The question is: what pressure brings the mean nearest-neighbour distance of Al2CoRu (P4/mmm) to 2.492 Å, to within 0.002 Å? The calculations use PBEsol in VASP. Only the following settings can be used in a run: 0, 3, 6 and 9 GPa.

We start at 0 GPa. The result is 2.504 Å. The next run uses 3 GPa and gives 2.491 Å. This choice follows from two facts: the value so far is too high, and pressure usually brings the atoms closer together. This result is within the tolerance, and the search ends after two runs. Interpolated between the runs, the setting that gives exactly 2.492 Å is about 2.77 GPa.